This section describes a search: at which biaxial strain in the (0001) plane does the volume per atom of BaMo6S8 (R-3) come to 19.42 Å³, within 0.05 Å³? The calculations were done with PBEsol, using VASP. We can run the calculation at -1.6, -0.8, 0, +0.8 and +1.6 %, and at no other setting.

At -0.8 %, the first calculation gives 18.68 Å³. The result so far is too low, and stretching a crystal usually gives it more volume. On that basis the search continues with 0 %, which returns 18.92 Å³. A linear estimate from the last two runs puts the target near +1.67 %. We run at +1.6 %, the closest setting available, and get 19.44 Å³. With this result inside the tolerance, the search is complete. It took three runs in total.